Which of 10 crystals with the half-Heusler structure has a longitudinal speed of sound of 4.43 km/s, within 0.07 km/s? We calculate the longitudinal speed of sound one candidate at a time with PET-OMat-S in UPET 0.3.1.

Each candidate comes with a known mean atomic mass, listed below.

```
candidate  mean atomic mass (u)
NbInPt                    134.3
CoPdSi                     64.5
InAuSn                    143.5
NiCuSi                     50.1
MgZnSn                     69.5
TiGaAu                    104.9
TaIrSi                    133.8
AlCoCu                     49.8
VRuSb                      91.3
CaCuBi                    104.2
```

Among crystals with the half-Heusler structure, a higher mean atomic mass mostly goes with a lower longitudinal speed of sound, according to earlier results. This guides our choice of candidates.

1. First we compute CoPdSi and find a longitudinal speed of sound of 5.62 km/s.
2. The result exceeds the target. Next comes TiGaAu, whose mean atomic mass is higher at 104.9 u, and it yields 4.45 km/s.

This meets the target 4.43 km/s, so this crystal is the one we look for. The search ends after two runs.